The question now is which of 10 crystals that contain tin has a band gap of 1.683 eV, to within 0.070 eV. I calculate the band gap with AM05 in VASP, one candidate at a time. For the structures I relied on a prior relaxation with PBEsol, a separate method from the one behind these numbers. I already know the mean atomic mass of all candidates. Here it is:

| candidate | structure | mean atomic mass (u) |
|---|---|---|
| Cu2SnS3 | Cc | 57.0 |
| SnSiO4 | Cmmm | 35.1 |
| Sn2Pb2TeSeS2 | Pm | 115.3 |
| MgSnO3 | I4/mcm | 38.2 |
| Ni3Ag3Sn2 | P4mm | 92.1 |
| AgAuSn2 | Pmma | 135.6 |
| Zn2GeSnO6 | R3 | 41.8 |
| Ag3Pd3Sn2 | Pm | 110.0 |
| Cs2Sn2BrCl5 | Cmmm | 76.0 |
| SrSc2SnO6 | R32 | 39.2 |

Among crystals that contain tin, a higher mean atomic mass has mostly gone with a smaller band gap in earlier results, so I let that steer the search.

Starting with Cu2SnS3, I get 0.000 eV. Too low, then. I move to MgSnO3, whose mean atomic mass is lower at 38.2 u, and get 1.660 eV. That meets the target 1.683 eV within the tolerance, so the search ends with this crystal.